Locating a chosen change in volume per atom among point defects in crystals that contain carbon

Among 12 point defects in crystals that contain carbon, we seek one with a change in volume per atom of 1.355 % within 0.200 %. The calculations use r2SCAN as implemented in VASP, one candidate at a time. For each candidate, the distance to the site's neighbours is known from previous calculations. These values are shown below.

```
candidate    crystal structure                      defect  mean distance to neighbours (Å)
SnGeSiC                 P6_3mc  Al-doped, cell of 32 atoms                            2.430
SiC                        R3m                    3.57% Se                            2.049
TiTaCN                     R3m                     14.3% P                            2.372
Si3Ge2Sn2C3               P3m1  As-doped, cell of 30 atoms                            2.067
Zr2Hf2C3N                 R-3m  Mo-doped, cell of 32 atoms                            2.285
ZrV2CN2                   P3m1                       25% S                            2.602
Nb3Mo3C5N                 P31m                    16.7% Bi                            2.533
CoCO3                     R-3c                     12.5% B                            1.377
WC                     WC type  Cl-doped, cell of 36 atoms                            2.318
Ti5C2N3                   C2/m  Pb-doped, cell of 30 atoms                            2.284
Si2GeC                   P-4m2                      25% Al                            2.057
Nb2GaC                P6_3/mmc  Hf-doped, cell of 32 atoms                            2.231
```

In earlier results for point defects in crystals that contain carbon, a larger distance to the site's neighbours usually accompanies a larger change in volume per atom. Candidates are chosen with this in mind. CoCO3 with 12.5% B is calculated first. The result is -0.751 %. The result undershoots. A larger distance to the site's neighbours should help, so we take SiC with 3.57% Se (2.049 Å). It returns 1.224 %. It matches 1.355 % within the tolerance. The search ends after two runs.